# Finding the biaxial strain in the (010) plane that gives ZrO2 (P2_1/c) a chosen in-plane stress

For ZrO2 (P2_1/c), we search for the biaxial strain in the (010) plane at which the in-plane stress equals 3.853 GPa within 0.400 GPa. All runs use PBEsol in Quantum ESPRESSO 7.5. Only -1.6, -0.8, +0.8 and +1.6 % are available as settings for the runs.

The search begins at +0.8 %, which gives 1.909 GPa.

The current result is too low. We use the fact that more stretching needs more tensile stress and choose +1.6 % as the next setting. This run gives 4.119 GPa.

With this run the target 3.853 GPa is met within the tolerance. The search is complete after two runs.